This entry searches 9 crystals of space group Cmmm for a formation energy of −0.7881 eV/atom. A deviation of 0.0800 eV/atom is accepted. Each candidate is calculated in turn with MACE-MPA-0 in MACE 0.3.16. The mean nearest-neighbour distance of every candidate is known from earlier calculations. It is listed below.

```
candidate	mean nearest-neighbour distance (Å)
Co2NiCu	2.47
ScAlGa2N4	2.11
Ba2CaSn3O9	2.23
MgPt3O6	2.03
Ti2SnO	2.24
SiGeS2O2	2.04
MnFePdPt	2.63
TiTeO4	2.03
Ba4BiSb	3.61
```

Among crystals of space group Cmmm, a larger mean nearest-neighbour distance mostly goes with a higher formation energy. This rule comes from earlier results. It is used to pick the next candidate. The calculation for Ba2CaSn3O9 comes first. Its formation energy is −2.2944 eV/atom. The value is too low. The search moves to a larger mean nearest-neighbour distance. For Ba4BiSb, with 3.61 Å, the result is −0.8124 eV/atom. This crystal is the one that was looked for.